Which biaxial strain in the (001) plane gives Ba2YInSe5 (Cmc2_1) the wanted band gap

I search for the biaxial strain in the (001) plane at which the band gap of Ba2YInSe5 (Cmc2_1) comes to 2.613 eV, accepting a deviation of 0.020 eV. Each run is a PBE0@PBE calculation in GPAW. Before these calculations, I relaxed the crystal structures with r2SCAN. Only the following settings can be computed: 0, +1.5, +3 and +4.5 %.

A first run at 0 % yields 2.699 eV. Starting from the extreme setting gave a value that is too high, so I move inward to +1.5 %. The result is 2.621 eV. With this I have met the target of 2.613 eV after two runs.